## A target formation energy among crystals of space group Pna2_1 that contain nitrogen

The question is which of 10 crystals of space group Pna2_1 that contain nitrogen has a formation energy of -1.31 eV/atom, within 0.04 eV/atom. We calculate the formation energy one candidate at a time, with PET-OMAD-S in UPET 0.3.1. The following table lists the volume per atom for each candidate, taken from earlier calculations.

| candidate | volume per atom (Å³) |
|---|---|
| MgSiN2 | 10.67 |
| ScBN2 | 9.02 |
| GaInN2 | 13.30 |
| ScInN2 | 14.79 |
| BeSiN2 | 8.35 |
| MgGeN2 | 11.79 |
| ZnSnN2 | 13.41 |
| ScGaN2 | 12.64 |
| InAlN2 | 12.73 |
| ZnGeN2 | 11.32 |

We are guided by earlier results for crystals of space group Pna2_1 that contain nitrogen, in which those with a larger volume per atom mostly show a higher formation energy.

We start with MgGeN2, which gives -0.71 eV/atom. The result exceeds the target. Next comes ScBN2, with a smaller volume per atom of 9.02 Å³, and it gives -1.30 eV/atom. With this crystal the target of -1.31 eV/atom is met, and the search ends after two runs.